The question is at which share of Cd replaced by Mg the band gap of CdTe (wurtzite) reaches 1.70 eV, within 0.08 eV. Calculations with PBEsol in GPAW answer it. Values can be obtained at 0, 25, 50, 75 and 100 %, but not in between.

The search starts at 25 %. This gives 1.03 eV.

The value is too low. The direction is not yet known. A second run at 50 % gives 1.41 eV.

A straight line through the last two points crosses the target at about 69 %. The run at 75 %, the nearest setting, gives 1.74 eV.

With this, the target is reached. Three runs were needed in total.